Search over pressure for a target mean nearest-neighbour distance in TaNbN2 (P2/m)

At which pressure does the mean nearest-neighbour distance of TaNbN2 (P2/m) come to 2.134 Å, to within 0.001 Å? Calculations with LDA in VASP 6.6.1 are used to answer this. Calculations are available only at the following settings: 0, 3, 6 and 12 GPa.

At 0 GPa, the initial calculation yields 2.151 Å. So far the result is too high. It is known that pressure usually brings the atoms closer together. The search therefore moves to 3 GPa, which yields 2.147 Å. A linear estimate based on the last two results places the target near 12.7 GPa. The closest setting that can be used is 12 GPa, and it yields 2.134 Å. With this result inside the tolerance, the search is complete after three runs.

The following table records every run discussed here, in the sequence of execution.

```
pressure (GPa),mean nearest-neighbour distance (Å)
0,2.151
3,2.147
12,2.134
```